### Crystals that contain palladium: screening by maximum atomic spin moment

Target maximum atomic spin moment: 1.94 μB, within 0.09 μB. Candidates: 13 crystals that contain palladium. Calculated one by one, PBEsol, the unnamed code. Earlier calculations give the density of states near the Fermi level of each candidate. They are listed below.

| candidate | structure | DOS within 0.2 eV of the Fermi level (states/eV per atom) |
|---|---|---|
| Fe4Co3Pd | Im-3m | 1.030 |
| FeCo2Pd4 | R-3m | 1.013 |
| CoPd | Pmmm | 0.943 |
| Ni3Pd | Cmmm | 1.625 |
| Fe3NiPdPt | Amm2 | 0.585 |
| Fe5Co4Pd | P4/mmm | 0.732 |
| Co2Ni2Pd | R-3m | 1.224 |
| Co2Pd4Si3 | Amm2 | 0.601 |
| Mn2NiPd | P4/mmm | 0.598 |
| Ni5Pd | C2/m | 1.630 |
| NiPd | C2/m | 1.520 |
| Ni3Pd | Fm-3m | 1.619 |
| MnPd2Pt2Ru3 | Pmmm | 1.201 |

We pick using a trend seen before in crystals that contain palladium. Those with a higher density of states near the Fermi level mostly have a smaller maximum atomic spin moment. The trend is not assumed beyond crystals that contain palladium.

First calculation, Ni5Pd: 0.73 μB.

This is below the target, so a crystal with a lower density of states near the Fermi level is next: MnPd2Pt2Ru3, with 1.201 states/eV per atom. It gives 1.94 μB.

This crystal is the one we wanted. Search done after two runs.